Among 9 crystals of space group P4/mmm that contain bromine, I search for a shear modulus of 12.6 GPa within 0.7 GPa, using PET-OMAD-S in UPET for one candidate after another. The table gives the formation energy of each candidate, taken from earlier calculations.

```json
[
  {"candidate": "Cs2IBr", "formation energy (eV/atom)": -1.7646},
  {"candidate": "Mg2PbPBr3", "formation energy (eV/atom)": -0.8986},
  {"candidate": "Tl2IBr", "formation energy (eV/atom)": -0.7783},
  {"candidate": "CsSnI2Br", "formation energy (eV/atom)": -1.1617},
  {"candidate": "Rb2IBr", "formation energy (eV/atom)": -1.7087},
  {"candidate": "La2GaBiBr3", "formation energy (eV/atom)": -1.0638},
  {"candidate": "Cs2CuAsBr6", "formation energy (eV/atom)": -1.0576},
  {"candidate": "K2IBr", "formation energy (eV/atom)": -1.6972},
  {"candidate": "Mg2GePBr3", "formation energy (eV/atom)": -0.8939}
]
```

Earlier results for crystals of space group P4/mmm that contain bromine show that those with a higher formation energy mostly have a higher shear modulus. I used this to choose among the candidates. The first candidate is Mg2PbPBr3, with a shear modulus of 22.8 GPa. Since the value is above the target, I choose CsSnI2Br, whose formation energy is lower at −1.1617 eV/atom. Its result is 7.5 GPa. A straight line through the last two results puts the target at a formation energy of about −1.0740 eV/atom. Of the remaining candidates, La2GaBiBr3 comes nearest (−1.0638 eV/atom), and it gives 15.4 GPa. I am ending the search without a match. From the results so far and the rule that guided the search, the crystal I want should have a formation energy between −1.1617 eV/atom and −1.0638 eV/atom, but none of the untried candidates falls in that range. The closest result was that of La2GaBiBr3, at 15.4 GPa.